We determine the strain along [001] under uniaxial stress for which the band gap of SiGe3O8 (C2/m) comes to 4.537 eV, within 0.007 eV, by a sequence of calculations with GLLB-SC in GPAW. Structural relaxation preceded the calculations and was carried out with r2SCAN. At settings other than -2.4, -1.6, -0.8 and 0 %, no runs could be done.

Starting at 0 %, one obtains 4.457 eV.

Since the search began at an end of the range and the result there is too low, only one side of the range is left to examine. The calculation at −1.6 % gives 4.533 eV.

The deviation from the target is now within the tolerance, and the search is concluded.